The task: find the pressure at which Li2S (antifluorite) has a minimum direct gap of 4.840 eV, within 0.040 eV. We use PBEsol in Quantum ESPRESSO for each run. Pick from 0, 3, 6 and 12 GPa. Those are the only settings we can run.

First run: at 0 GPa, we get 4.212 eV. The first run sat at one end of the settings, and the value was too low. There is nowhere to go but the other way. So the next run uses 6 GPa, which gives 4.829 eV. That falls within the tolerance. We are done after two runs.